We want to find the thickness of a film with (110) faces at which YAuPb (half-Heusler) has a density of states near the Fermi level of 0.385 states/eV per atom, give or take 0.030 states/eV per atom. To find it, we run PBEsol in VASP. The set of possible runs is limited to 7.1, 9.5, 11.9 and 14.3 Å.

At 11.9 Å, the first calculation comes out at 0.461 states/eV per atom. The result is too high. To find out which direction helps, we make a second run at 7.1 Å, which comes out at 0.950 states/eV per atom.

That step went the wrong way, so we go to the other side, to 14.3 Å. It gives 0.395 states/eV per atom. That meets the target of 0.385 states/eV per atom within the tolerance. The search took three runs in total.

The table below gathers the runs we just walked through, listed in the order they were done.

| thickness (Å) | DOS within 0.2 eV of the Fermi level (states/eV per atom) |
|---|---|
| 11.9 | 0.461 |
| 7.1 | 0.950 |
| 14.3 | 0.395 |